### Finding the biaxial strain in the (001) plane that gives MgTaNbO6 (P4_2nm) a chosen band gap

The aim is to find the biaxial strain in the (001) plane at which MgTaNbO6 (P4_2nm) has a band gap of 2.446 eV, within 0.004 eV. Each run is a PBEsol calculation in CP2K. The available settings are 0, +0.75, +1.5 and +2.25 %, and no others can be run.

The first run, at +0.75 %, gives 2.411 eV. The value lies below the target. Since the direction is not yet known, a second run follows at 0 %. It gives 2.447 eV. This is within the tolerance. The search is complete. If one interpolates between the runs, exactly 2.446 eV falls at about +0.021 %.